Screening crystals of space group P6_3/mmc for a given density

Which of 12 crystals of space group P6_3/mmc has a density of 0.978 g/cm³, within 0.200 g/cm³? The density is calculated for one candidate at a time, with rev-vdW-DF2 in CP2K. The mean atomic mass is already available for each candidate. It is shown in the table.

| candidate | mean atomic mass (u) |
|---|---|
| MoTe2 | 117.05 |
| RuS2 | 55.06 |
| NbC | 52.46 |
| Ge | 72.63 |
| LiNbS2 | 40.99 |
| InTe | 121.21 |
| Ti2AlC | 33.68 |
| TaSe2 | 112.96 |
| KNa2 | 28.36 |
| Co2Ge | 63.50 |
| Si | 28.09 |
| SrCuP | 60.71 |

Earlier results for crystals of space group P6_3/mmc suggest a rule. A higher mean atomic mass mostly comes with a higher density. Candidates were chosen with this in mind. First, SrCuP is tried. It gives a density of 4.826 g/cm³. The result is too high. The next crystal, KNa2, has a lower mean atomic mass of 28.36 u. It yields 0.985 g/cm³. This crystal is the one sought. The search needed two runs in total.